Matching a target shear modulus within crystals of three elements

We screen 12 crystals of three elements for a shear modulus of 77 GPa, allowing 6 GPa, with sequential PET-MAD-S 1.6 calculations in UPET. The following table collects the volume per atom of each candidate as obtained in earlier calculations.

```
candidate         structure  volume per atom (Å³)
KAsTe2               P4/mbm                  34.2
AlGa4N5                 I-4                  11.2
CuAuSn2                 R-3                  20.9
Mg6Te5Se                 Cm                  32.4
Zn4TeSe3              P-43m                  24.1
Sc2Hf2Al3            P6/mmm                  19.8
Lu2ScGa9              P-3m1                  17.6
Ta2VB6                 R-3m                   8.7
Ga6InSb7                R3m                  29.8
MgSnO3     cubic perovskite                  12.6
Ta3WC4                 C2/c                  10.9
Ti3Al4Mo3              Amm2                  15.8
```

The choice of candidates follows a trend seen in earlier results for crystals of three elements. In these, a larger volume per atom usually comes with a lower shear modulus.

The first candidate is KAsTe2, whose shear modulus comes out at 8 GPa. This is too low, so we turn to a crystal with a smaller volume per atom: Zn4TeSe3, with a volume per atom of 24.1 Å³, gives 28 GPa. The result lies below the target, which points to Lu2ScGa9 with its smaller volume per atom of 17.6 Å³. It yields 53 GPa. From a straight line through the two most recent results, the target corresponds to a volume per atom of about 11.4 Å³. The closest remaining crystal is AlGa4N5 (11.2 Å³), with a result of 115 GPa. A straight line through the last two results puts the target at a volume per atom of about 15.1 Å³. Of the remaining candidates, Ti3Al4Mo3 comes closest (15.8 Å³) and gives 105 GPa. After five runs, we close the search without a suitable crystal. To meet the target of 77 GPa, the crystal needs a volume per atom between 15.8 Å³ and 17.6 Å³ according to the data and the search rule. No remaining candidate falls in this interval, and Lu2ScGa9 comes closest at 53 GPa.